For In8Se5S3 (single layer), the question was which share of In replaced by Ga would bring the lattice parameter a to 3.97 Å, within 0.01 Å. Runs with MACE-MPA-0 in MACE were made to settle it. Runs could be carried out only at 0, 25, 50, 87.5 and 100 %, so the search was restricted to these settings.

Starting at 0 %, we found 4.04 Å. With the first run at the end of the available range and its result too high, every remaining candidate lay on one side. We took 25 % next and obtained 3.97 Å. This fell within the tolerance, so the search was complete after two runs.